This page tracks a search: what pressure brings the minimum optical phonon frequency of Al3Ga2P5 (I-4m2) to 85.55 cm⁻¹, to within 0.50 cm⁻¹? The calculations use PBE in VASP. The workflow accepts only 0, 1.5, 3, 4.5 and 6 GPa as settings, so the answer has to come from this list.

At 3 GPa, the first calculation yields 82.45 cm⁻¹. This is too low, and one run does not show which way to go, so we try 0 GPa next. It gives 87.36 cm⁻¹. The linear estimate from the last two runs points to about 1.1 GPa, so we run the nearest setting, 1.5 GPa, and get 85.46 cm⁻¹. The result falls within the tolerance, and we stop after three runs.

The following table collects the runs described above in the order in which they were carried out.

```
pressure (GPa)  min. optical phonon at Γ (cm⁻¹)
3                                         82.45
0                                         87.36
1.5                                       85.46
```